Using GPAW with PBEsol, the lattice thermal conductivity at 300 K is calculated for one candidate at a time, to find which of 13 crystals that contain germanium has a value of 53.1 W/(m K), within 3.0 W/(m K). The table below lists the Debye temperature of each candidate, taken from earlier calculations.

| candidate | elastic Debye temperature (K) |
|---|---|
| ZrGeC2 (P3m1) | 434.1 |
| NbRhGe (half-Heusler) | 379.9 |
| Si5Ge3 (P-43m) | 480.8 |
| GeSe (R3m) | 293.2 |
| MgGeN2 (P3m1) | 587.2 |
| GeTe (R3m) | 257.4 |
| GeO2 (rutile) | 732.3 |
| Si2Ge (I4_1/amd) | 494.2 |
| SiGeO4 (Cmmm) | 905.4 |
| GeSnO4 (Cmmm) | 606.9 |
| TiPdGe (half-Heusler) | 356.3 |
| GeC (wurtzite) | 728.6 |
| HfPdGe (half-Heusler) | 299.0 |

Previous results for crystals that contain germanium indicate that the lattice thermal conductivity at 300 K is mostly higher where the Debye temperature is higher. This relation guided the search. For the first candidate, MgGeN2, the calculated lattice thermal conductivity at 300 K is 57.9 W/(m K). The result lies above the target, so Si2Ge is tried next, as its Debye temperature is lower (494.2 K). It gives 53.2 W/(m K). With this value inside the tolerance, this crystal is the one that was looked for.